At which share of Na replaced by Li does the volume per atom of NaH (rock salt) come to 13.864 Å³, to within 0.300 Å³? This is answered here by r2SCAN calculations using GPAW. The available settings are restricted to 0, 25, 50, 75 and 100 %.

The search is begun at 100 %, where 8.127 Å³ is found. The first run was made at an extreme of the available settings, and the value obtained was too low. Only the settings on one side therefore remain, and 75 % is taken next. It gives 9.789 Å³. A straight line through the last two runs reaches the target at about 14 %. The nearest available setting, 25 %, gives 12.520 Å³. On a straight line through the last two results the target lies near 0 %. This is approximated by 0 %, which gives 13.723 Å³. The tolerance is met, and no further runs are needed. In all, four runs were made.